## Pressure as a control parameter for the change in volume per atom of Ba3ZrTi2O9 (P4mm)

The aim here is to find the pressure at which the change in volume per atom of Ba3ZrTi2O9 (P4mm) equals −8.942 % to within 0.300 %. The calculations use PBEsol as implemented in VASP 6.6.1. Calculations are available only at 5, 10, 15 and 20 GPa.

The initial run is made at 15 GPa and gives −7.281 %.

A value above the target after one run leaves the direction open, so the next run is placed at 20 GPa. The result is −9.146 %.

With this result inside the tolerance, the search is complete.

Interpolation between the runs places the exact value of −8.942 % at about 19.45 GPa.